The task is to locate the uniaxial strain along y at which ZnTe (zinc blende) reaches a shortest interatomic distance of 2.690 Å, with a tolerance of 0.003 Å. Calculations were done with PBE in the unnamed plane-wave code. Only the following settings can be checked: -5.43, -5.35, 0 and +1.59 %.

A first calculation at 0 % returns 2.676 Å.

The value so far is too low. Since stretching a crystal usually moves its atoms apart, the next run moves to +1.59 %, which gives 2.690 Å.

The result meets the target (2.690 Å) within tolerance. Search complete.